The search covers 9 sheets that contain hydrogen and seeks an ionisation energy of 4.481 eV, within 0.100 eV, using LDA in SIESTA for one candidate after another. Each candidate already has a calculated band gap from earlier work, listed here:

\begin{tabular}{lr}
\hline
candidate & band gap (eV) \\
\hline
Si3H & 0.794 \\
MgB2H8 & 5.261 \\
Y2MgH8 & 2.475 \\
MgH2O2 & 3.873 \\
CaH2O2 & 4.216 \\
LiHO & 4.659 \\
MgAl2H8 & 4.259 \\
ZnH2O2 & 2.702 \\
CdH2O2 & 2.366 \\
\hline
\end{tabular}

In earlier results for sheets that contain hydrogen, the ionisation energy is mostly higher when the band gap is larger. The candidates are chosen with this in mind.

The first candidate is MgB2H8. Its ionisation energy is 8.504 eV.

That is too high, so the next candidate has a smaller band gap: CdH2O2, with a band gap of 2.366 eV. It gives 4.418 eV.

This crystal meets the target of 4.481 eV, so no further candidate follows.